Choosing the strain along [0001] under uniaxial stress that gives Li2TaCo3O8 (R-3m) a wanted volume per atom

The question is at which strain along [0001] under uniaxial stress the volume per atom of Li2TaCo3O8 (R-3m) reaches 9.677 Å³, within 0.010 Å³. Calculations with PET-MAD-S 1.6 in UPET 0.3.1 answer it. Calculations are available only at -2, -1, 0, +1 and +2 %.

The search starts at 0 %. The result is 9.620 Å³.

The current value is too low. From physics, stretching a crystal usually gives it more volume. The search therefore moves to +1 %. This run gives 9.671 Å³.

The result lies within the tolerance. The search took two runs in total.